**Finding a target volume per atom among crystals that contain aluminium**

Among 11 crystals that contain aluminium, the search looks for one with a volume per atom of 24.2 Å³ (within 0.6 Å³). Each candidate is calculated separately with SevenNet-l3i5 in SevenNet.

The table below lists the mean atomic mass of each candidate, which was known before the search began.

```
candidate,mean atomic mass (u)
Y2TiAlO6 (P4/mmm),34.87
Al4Ga8C3 (C2),46.78
AlInAsP (Pm),61.92
AlCoCu (Pm),49.82
TiAl2Mo3C2 (P3m1),51.71
AlGaInSb3 (P3m1),96.13
Al3NiRu (I4mm),48.14
Al3P3N8 (P-6),20.42
Li4AlGa3O8 (P1),24.49
AlIn3O6 (R3),46.74
Y2AlN3 (Immm),41.14
```

Earlier results for crystals that contain aluminium show that those with a higher mean atomic mass mostly have a larger volume per atom. This guides the choice of candidates.

First, AlCoCu is calculated. Its volume per atom is 12.1 Å³.

The last result is too low, so a crystal with a higher mean atomic mass is next: AlGaInSb3, whose mean atomic mass is 96.13 u. It gives 32.3 Å³.

The last result is too high, so a crystal with a lower mean atomic mass is next: AlInAsP, whose mean atomic mass is 61.92 u. It gives 24.9 Å³.

Drawing a straight line through the last two points gives a mean atomic mass of roughly 58.68 u for the target, and the nearest remaining candidate, TiAl2Mo3C2 (51.71 u), yields 13.6 Å³.

The search ends here without a match. Judging by the results so far and by the rule that guided the search, the wanted crystal should have a mean atomic mass between 51.71 u and 61.92 u, but none of the untried candidates lies in that range. The closest result was that of AlInAsP, at 24.9 Å³.